We search for the biaxial strain in the (111) plane that sets the minimum direct gap of MgS (rock salt) to 4.626 eV within 0.030 eV. Each run uses HSE06@PBE in GPAW. All structures had been relaxed with PBEsol before these calculations. Calculations are available only at 0, +0.75, +1.5 and +2.25 %.

We start at 0 %. This gives 4.966 eV. The first run used a setting at one end of the range and gave a value that is too high. Only settings on one side remain. The next run therefore uses +0.75 %, which gives 4.798 eV. A linear estimate from the last two runs points to about +1.52 %. We run the closest available setting, +1.5 %. This yields 4.631 eV. This agrees with the target within the tolerance, and the search ends.